**Screening sheets that contain bromine for a chosen ionisation energy**

Which of 10 sheets that contain bromine reaches an ionisation energy of 5.887 eV, within 0.060 eV? Each candidate is calculated in turn with PBE+D3(BJ) in VASP 6.6.1.

The table below lists the mean nearest-neighbour distance of every candidate, taken from earlier calculations.

| candidate | form | mean nearest-neighbour distance (Å) |
|---|---|---|
| LiCuBr2 | 2 layers | 2.48 |
| BiBr3 | 2 layers | 2.89 |
| Cd3HgBr3Cl5 | single layer | 2.70 |
| NiBr2 | 4 layers | 2.53 |
| CdGeBr6 | 2 layers | 2.55 |
| Re3Te2Se2Br | single layer | 2.57 |
| MgZnBr4 | single layer | 2.64 |
| GaAgBr4 | 2 layers | 2.59 |
| SbBr3 | 4 layers | 2.76 |
| ZnCdBr4 | single layer | 2.67 |

The choice is guided by earlier results for sheets that contain bromine, in which the ionisation energy is mostly higher where the mean nearest-neighbour distance is larger.

The calculation for ZnCdBr4, taken first, yields 7.066 eV. Too high. Moving to a smaller mean nearest-neighbour distance, the next candidate is LiCuBr2 (2.48 Å), which gives 5.458 eV. A straight line through the last two results puts the target at a mean nearest-neighbour distance of about 2.53 Å. Of the crystals left, NiBr2 comes nearest, at 2.53 Å, and gives 5.903 eV. The result meets the target of 5.887 eV within the tolerance, so this is the crystal sought.